# Identification of a crystal with a prescribed band gap among crystals that contain zinc

Among 13 crystals that contain zinc, the one with a band gap of 1.005 eV, within 0.100 eV, is sought. The band gap is calculated for one candidate at a time with r2SCAN in VASP 6.6.1. The candidates are listed below together with their formation energy, taken from earlier calculations.

| candidate | formation energy (eV/atom) |
|---|---|
| ZnGeAs2 (P-4m2) | -0.205 |
| MgZn3Se2S2 (R3m) | -1.068 |
| ZnSnS2 (Pmmm) | -0.466 |
| ZnCd4SeS4 (Cm) | -0.807 |
| Na4ZnCdS4 (I222) | -1.122 |
| Mg2ZnHgO4 (Amm2) | -1.871 |
| Mg3Zn2CdS6 (Pm) | -1.269 |
| CaZn3O4 (R3m) | -1.919 |
| Zn2Cd9HgS12 (Cm) | -0.767 |
| BaZnF4 (Cmc2_1) | -3.425 |
| Zn3Al (Cu3Au type) | 0.042 |
| Zn2Cd3HgTe6 (Cm) | -0.483 |
| Zn3CdTe2Se2 (Pm) | -0.664 |

In earlier results for crystals that contain zinc, the formation energy and the band gap mostly change in opposite directions. This relation, limited to crystals that contain zinc, served as a guide in the search.

A first calculation is performed for Mg3Zn2CdS6 and yields a band gap of 2.735 eV. A crystal with a higher formation energy is required because the result lies above the target. ZnGeAs2, with a formation energy of -0.205 eV/atom, is calculated next and gives 0.000 eV. Assuming a linear relation between the last two points, the target corresponds to a formation energy of roughly -0.596 eV/atom. Among the candidates left, Zn3CdTe2Se2 is closest at -0.664 eV/atom, and it yields 1.093 eV. This crystal is thus the one sought, and no further candidates were calculated. In total, three runs were made.